We sought, among 10 oxygen vacancies in crystals that contain oxygen, a crystal with a defect formation energy of 6.742 eV, within 0.100 eV. The defect formation energy was calculated for one candidate at a time with SevenNet-0 in SevenNet.

The maximum shift of a host atom of each candidate, as known from earlier calculations, is listed in the table below.

| candidate | crystal structure | defect | max. shift of a host atom (Å) |
|---|---|---|---|
| Sr3Ti2O7 | I4/mmm | O vacancy (site 3 of 3), cell of 47 atoms | 0.21 |
| YAuO2 | P6_3/mmc | O vacancy, −1.5% biaxial strain in the (0001) plane, cell of 31 atoms | 1.00 |
| Ca4Sb2O | I4/mmm | O vacancy, cell of 34 atoms | 0.26 |
| Li4TiO4 | Cmcm | O vacancy (site 2 of 2), cell of 35 atoms | 0.32 |
| Zn6CdO7 | C2/m | O vacancy (site 2 of 4), cell of 41 atoms | 0.63 |
| SnSiO4 | I4_1/amd | O vacancy, cell of 35 atoms | 0.61 |
| ThSO | P4/nmm | O vacancy, cell of 23 atoms | 0.14 |
| Sc2O3 | C2/m | O vacancy (site 4 of 5), cell of 29 atoms | 0.12 |
| Zr2SiGeO8 | I-4 | O vacancy (next to 1 Si), cell of 23 atoms | 0.20 |
| Zn2Al3GaO8 | Cm | O vacancy (site 4 of 8), cell of 27 atoms | 0.38 |

Among oxygen vacancies in crystals that contain oxygen, a larger maximum shift of a host atom has in earlier results mostly gone with a lower defect formation energy. The selection of candidates was guided accordingly.

Starting with the O vacancy in Ca4Sb2O, the calculated defect formation energy is 5.701 eV. The result is under the target, so we moved to the O vacancy in Sc2O3, a crystal with a smaller maximum shift of a host atom (0.12 Å). Its value is 6.719 eV. Its value matches the target of 6.742 eV within the tolerance, so this is the crystal being looked for.